**Finding the shear strain between [010] and [100] at which Ga3As2P (Imm2) reaches a target minimum direct gap**

Target: a minimum direct gap of 0.989 eV ± 0.004 eV for Ga3As2P (Imm2). Runs with PBEsol in SIESTA vary the shear strain between [010] and [100] until the target is met. Runs are possible only at 0, +1.12, +2.25 and +3.38 %.

The first try uses 0 % and yields 1.010 eV.

The opening run takes an extreme setting. Its value comes out too high, so only the settings on one side stay in play. Next is +2.25 %, which gives 0.959 eV.

A straight line through the last two runs reaches the target near +0.9 %. The nearest available setting is +1.12 %, which gives 0.991 eV.

This meets the target of 0.989 eV within the tolerance, and the search stops.